Among 10 crystals of space group R3m that contain nitrogen, which has a minimum direct gap of 4.4 eV, within 0.1 eV? We calculate the minimum direct gap for one candidate after another with GLLB-SC in GPAW 26.7.0. Structural relaxation was carried out separately, with PBEsol, prior to these calculations.

Known values of the mean atomic mass for the candidates are as follows.

```
candidate,mean atomic mass (u)
SiGe4SnN8,39.24
AgCNO,37.47
HfSi2N4,41.53
CaScTlN2,63.49
AlBN2,16.45
GaAlN2,31.18
GaBN2,27.14
In2BrN,80.89
HfSiGe4N8,43.51
GaInN2,53.14
```

The choice is guided by a trend seen in earlier results for crystals of space group R3m that contain nitrogen: a higher mean atomic mass mostly comes with a smaller minimum direct gap.

1. A first calculation, for AlBN2, yields a minimum direct gap of 6.2 eV.
2. The value exceeds the target, so the choice moves to a higher mean atomic mass. AgCNO (37.47 u) gives 3.7 eV.
3. The line through the two most recent results reaches the target near a mean atomic mass of 31.58 u. We take GaAlN2 (31.18 u) and obtain 4.4 eV.

This crystal is the one sought, and the search ends.